The question was which of 13 selenium-doped crystals that contain tellurium has a substitution energy of −0.62 eV, within 0.05 eV. The substitution energy was calculated with rVV10 in the unnamed code, for one candidate at a time.

Earlier calculations have already provided the change in volume per atom of every candidate. These values are listed here:

```
candidate,crystal structure,defect,change in volume (%)
InSbTe2S,R3m,"Se-doped, cell of 35 atoms",-0.6
SnSb2Te4,R-3m,"Se-doped, cell of 28 atoms",-1.0
ZrWTe2S2,P-6m2,"Se-doped, cell of 24 atoms",-1.1
Mo4Te5S3,Cm,"Se-doped, cell of 24 atoms",0.8
Bi2Te3,R-3m,"Se-doped, cell of 35 atoms",-0.9
Zr3Te2,I4/mmm,"Se-doped, cell of 25 atoms",-1.0
WMo3Te8,P-6m2,"Se-doped, cell of 36 atoms",-0.8
Sn2Sb2Te4S,P-3m1,"Se-doped, cell of 36 atoms",-0.9
WMoTe4,P-6m2,"Se-doped, cell of 24 atoms",-1.1
GeBiTe3,P-31m,"Se-doped, cell of 30 atoms",-0.7
WMo3Te4S4,P3m1,"Se-doped, cell of 48 atoms",0.5
Sb2Te3,R-3m,"Se-doped, cell of 35 atoms",-0.7
In3Te4,R-3m,"Se-doped, cell of 28 atoms",-1.2
```

Among selenium-doped crystals that contain tellurium, earlier results indicate that the substitution energy is mostly higher where the change in volume per atom is larger. This served as a guide in the search. A value of −0.25 eV was obtained for Se-doped GeBiTe3, the first candidate. To bring the result down, Se-doped ZrWTe2S2 was taken next, as its change in volume per atom of −1.1 % is smaller. It gave −0.62 eV. The tolerance is met, so this is the crystal that was being looked for.